## Searching crystals that contain magnesium for a given band gap

Calculations with PBE+D3, run in GPAW, are made one candidate at a time to find which of 9 crystals that contain magnesium reaches a band gap of 1.08 eV, within 0.10 eV. All geometries had been relaxed with PBEsol prior to the calculations reported here. The known values of the mean atomic mass for all candidates are as follows.

```
candidate   structure  mean atomic mass (u)
MgSiAs2         I-42d                 50.56
MgZnGeSnO6         R3                 37.70
MgIn2Sb            Cm                 93.93
MgCd2Te3         Immm                105.32
Mg2ZnHgSe4       P4mm                 78.81
MgCd2Se3         Immm                 81.01
Mg3H2Cl4       I4/mmm                 24.08
MgTe2            Pa-3                 93.17
MgZnCd2F8        Immm                 38.87
```

Among crystals that contain magnesium, a higher mean atomic mass mostly goes with a smaller band gap, according to earlier results. The search uses this to choose the next candidate.

For Mg2ZnHgSe4, the first candidate, the calculated band gap is 0.00 eV.

To bring the value up, the search moves to a lower mean atomic mass. With 50.56 u, MgSiAs2 is chosen, and it gives 1.16 eV.

This is the crystal that was sought, and no further candidates need to be checked.